### Crystals of space group C2/c screened for a target transverse speed of sound

The aim is to identify, among 14 crystals of space group C2/c, one whose transverse speed of sound equals 2.40 km/s within 0.20 km/s. Each candidate is calculated separately in UPET using PET-OMat-S.

Earlier calculations provide the mean nearest-neighbour distance for every candidate, as given in the following table.

```
candidate  mean nearest-neighbour distance (Å)
Hg2As3I                                  2.665
AgAuPt                                   2.833
CsFeTe2                                  2.881
RbFeTe2                                  2.842
Ba2MnO3                                  2.276
Sc2AlN3                                  2.139
Sc3AlInN5                                2.177
KFeTe2                                   2.803
Ta2VC3                                   2.144
Li5HfP3                                  2.525
CdNiSi2O6                                1.739
ZnNiSi2O6                                1.710
Na3BSe3                                  2.401
Fe4B3                                    1.964
```

For crystals of space group C2/c, previous results show a tendency for the transverse speed of sound to be lower where the mean nearest-neighbour distance is larger. This is used to guide the search.

Sc2AlN3 is taken as the starting candidate, and its transverse speed of sound is found to be 5.99 km/s. Too high, so CsFeTe2 is tried next, with a larger mean nearest-neighbour distance of 2.881 Å. Its result is 0.91 km/s. From the last two results, a linear estimate suggests a mean nearest-neighbour distance of about 2.663 Å. The nearest candidate still available is Hg2As3I, with a mean nearest-neighbour distance of 2.665 Å. It returns 1.30 km/s. A linear estimate from the two most recent results places the target near a mean nearest-neighbour distance of 2.056 Å. The closest remaining candidate is Ta2VC3 (2.144 Å), which yields 3.87 km/s. Linear estimation from the two latest results points to a mean nearest-neighbour distance near 2.442 Å. The remaining candidate closest to this is Na3BSe3 (2.401 Å), for which the result is 1.86 km/s. A straight line through the last two results puts the target at a mean nearest-neighbour distance of about 2.332 Å. Among the remaining candidates, Ba2MnO3 comes nearest, with 2.276 Å, and it gives 2.35 km/s. The result is within the tolerance, and the search ends with this crystal.